This search uses Stillinger-Weber in LAMMPS to calculate the Young's modulus of 14 crystals that contain selenium, one at a time, until one comes to 81.40 GPa within 2.00 GPa.

From previous calculations, the mean nearest-neighbour distance of every candidate is known. The table lists them.

| candidate | mean nearest-neighbour distance (Å) |
|---|---|
| Hg7Se2S5 (R3m) | 2.551 |
| Zn3CdTe2SeS (Pmm2) | 2.498 |
| ZnCd3SeS3 (P3m1) | 2.474 |
| Zn2Cd2TeSeS2 (Fmm2) | 2.478 |
| ZnSe (P6_3mc) | 2.455 |
| Cd5Se4S (R3m) | 2.588 |
| CdSe (zinc blende) | 2.620 |
| Zn3Hg2Te4Se (Imm2) | 2.643 |
| Zn6Hg2SeS7 (P3m1) | 2.372 |
| Hg4Se3S (P3m1) | 2.594 |
| Zn6Cd6Te2SeS9 (P31m) | 2.424 |
| Cd3Hg3Te5Se (Cm) | 2.746 |
| Zn3Cd5Te2Se2S4 (Cm) | 2.477 |
| Cd4TeSe3 (Pmm2) | 2.644 |

In earlier results for crystals that contain selenium, a lower Young's modulus mostly came with a larger mean nearest-neighbour distance, so the mean nearest-neighbour distance serves as a guide.

We start with ZnCd3SeS3. Its Young's modulus comes out at 99.27 GPa. That is too high, so a crystal with a larger mean nearest-neighbour distance is next: Cd5Se4S, whose mean nearest-neighbour distance is 2.588 Å. It gives 82.49 GPa. That matches 81.40 GPa closely enough, so this crystal is the one.